This record addresses the following question: at which biaxial strain in the (0001) plane does the density of WMoSe2S2 (P-6m2) reach 8.091 g/cm³, within 0.030 g/cm³? The answer is determined by calculations with PBE+D3(BJ) in GPAW. The search is restricted to the computed settings, namely -4.5, -3, -1.5 and 0 %.

The first run, at 0 %, gives 7.511 g/cm³. As stretching a crystal usually lowers its density, and the value obtained so far was too low, the search continued with -3 %. The result was 7.898 g/cm³. From the last two points, a linear estimate puts the target at roughly -4.5 %. The nearest setting is -4.5 %, where the result is 8.099 g/cm³. This value lies within the tolerance of the target, and the search stops after three runs.